The task is to find which of 11 films with (10-10) faces comes to a surface energy of 1.314 J/m², allowing 0.090 J/m². The candidates are calculated with PET-OMat-S in UPET, one at a time.

The table below lists the mean nearest-neighbour distance of each candidate, taken from earlier calculations.

| candidate | crystal structure | film | mean nearest-neighbour distance (Å) |
|---|---|---|---|
| YSc2N3(10-10) | P-3m1 | 11.3 Å | 2.15 |
| Ta2C(10-10) | CdI2 type | 16.1 Å | 2.17 |
| CoCu2Au3Sn6(10-10) | P-3m1 | 10.8 Å | 2.64 |
| NiPd(10-10) | R-3m | 3.8 Å | 2.48 |
| AlAs(10-10) | wurtzite | 3.5 Å | 2.42 |
| TiAgGe(10-10) | P-62m | 11.7 Å | 2.62 |
| Al3In3SbAs3P2(10-10) | P31m | 18.6 Å | 2.49 |
| ZrAlNi(10-10) | P-62m | 17.7 Å | 2.56 |
| TaC(10-10) | P6_3mc | 5.9 Å | 2.02 |
| Ni2Ge(10-10) | P6_3/mmc | 14.0 Å | 2.38 |
| PtTe2(10-10) | CdI2 type | 7.0 Å | 2.67 |

Among films with (10-10) faces, the surface energy has mostly been found to decrease as the mean nearest-neighbour distance becomes larger in earlier results, so this helped decide which candidate to try next. For the first candidate, NiPd(10-10), the calculated surface energy is 1.692 J/m². The result lies above the target, so ZrAlNi(10-10) is tried next, as its mean nearest-neighbour distance is larger (2.56 Å). It gives 1.964 J/m². With ZrAlNi(10-10), the value moved away from the target instead of closer, which shows that the mean nearest-neighbour distance does not decide everything. The search therefore continues. Since the result is above the target, a crystal with a larger mean nearest-neighbour distance is chosen next. This is PtTe2(10-10), whose mean nearest-neighbour distance is 2.67 Å, and it gives 0.402 J/m². A linear estimate points to a mean nearest-neighbour distance of about 2.61 Å. Among the remaining crystals, TiAgGe(10-10) is closest (2.62 Å). For it, 1.253 J/m² is found. This is within the tolerance of the target, so this crystal is the one that was looked for.